# Finding a given maximum gap near the Fermi level among platinum-doped crystals

Among 12 platinum-doped crystals, the aim is one with a maximum gap near the Fermi level of 1.013 eV, within 0.070 eV. Candidates are calculated one after another with PBEsol in the unnamed plane-wave code. Earlier calculations already give the distance to the site's neighbours of every candidate. They are listed below.

```
candidate  crystal structure                      defect  mean distance to neighbours (Å)
ScNiSb          half-Heusler  Pt-doped, cell of 48 atoms                           2.6893
SiC              zinc blende  Pt-doped, cell of 32 atoms                           2.0451
SiO2                P4_12_12  Pt-doped, cell of 24 atoms                           1.9034
LiNbO3                   R3c  Pt-doped, cell of 70 atoms                           2.3031
Si3N4                 P6_3/m  Pt-doped, cell of 42 atoms                           1.9956
BiFeO3                   R3c  Pt-doped, cell of 40 atoms                           2.0380
Ge3N4                 P6_3/m  Pt-doped, cell of 28 atoms                           2.0060
PbTiO3                  P4mm  Pt-doped, cell of 30 atoms                           1.9858
InGaZnO4                 R3m  Pt-doped, cell of 28 atoms                           2.0349
BaNiO3                P6_3mc  Pt-doped, cell of 30 atoms                           2.0106
TiNiSi          half-Heusler  Pt-doped, cell of 24 atoms                           2.4847
Cu2O                   Pn-3m  Pt-doped, cell of 24 atoms                           2.0138
```

The choice of candidates rests on earlier results for platinum-doped crystals: those with a larger distance to the site's neighbours mostly have a smaller maximum gap near the Fermi level.

For Pt-doped BiFeO3, the first candidate, the result is 0.572 eV.

The value is too low, so a smaller distance to the site's neighbours is needed. Pt-doped SiO2, at 1.9034 Å, gives 2.947 eV.

The linear estimate from the last two results is a distance to the site's neighbours of about 2.0130 Å. The closest remaining candidate is Pt-doped Cu2O, at 2.0138 Å, giving 0.329 eV.

A linear estimate through the last two results puts the distance to the site's neighbours at about 1.9850 Å. The nearest remaining crystal, Pt-doped PbTiO3 at 1.9858 Å, gives 2.034 eV.

The result is above the target, so I took Pt-doped BaNiO3, with a larger distance to the site's neighbours of 2.0106 Å. It gives 1.008 eV.

So this crystal is the one that was wanted, and no further candidates need to be checked.